The task is to identify which of 13 crystals that contain copper has a mean nearest-neighbour distance of 2.621 Å, within 0.030 Å. The mean nearest-neighbour distance is calculated with PBEsol in Quantum ESPRESSO, one candidate at a time.

The mean atomic mass of each candidate is already known and is listed below.

\begin{tabular}{lrr}
\hline
candidate & structure & mean atomic mass (u) \\
\hline
Ti2Al2Cu2PtIr & P-4m2 & 83 \\
LiCuSi2B2 & P-3m1 & 25 \\
GaCuS2 & R-3m & 49 \\
KCuO & I4/mmm & 40 \\
Sc2CuSiN4 & P-6m2 & 30 \\
MgCuNF & P3m1 & 30 \\
NiCuSn2 & P3m1 & 90 \\
CuSn2 & CdI2 type & 100 \\
Ca2Cu & Pnma & 48 \\
AlCuRh2 & P4/mmm & 74 \\
InCuTe2 & P3m1 & 108 \\
Cu3Au3Sn2 & Pmm2 & 127 \\
Mn3Cu3Sb2P & P3m1 & 70 \\
\hline
\end{tabular}

Since earlier results for crystals that contain copper show a larger mean nearest-neighbour distance mostly where the mean atomic mass is higher, the candidates are chosen with this in view. Starting with Mn3Cu3Sb2P, one obtains a mean nearest-neighbour distance of 2.463 Å. The value is below the target. A higher mean atomic mass is therefore sought, and NiCuSn2 (90 u) is calculated next, giving 2.553 Å. A linear estimate from the two latest results gives a mean atomic mass of approximately 105 u. Of the candidates not yet calculated, InCuTe2 lies nearest at 108 u, and it yields 2.622 Å. Accordingly, this is the crystal sought, and the search is concluded.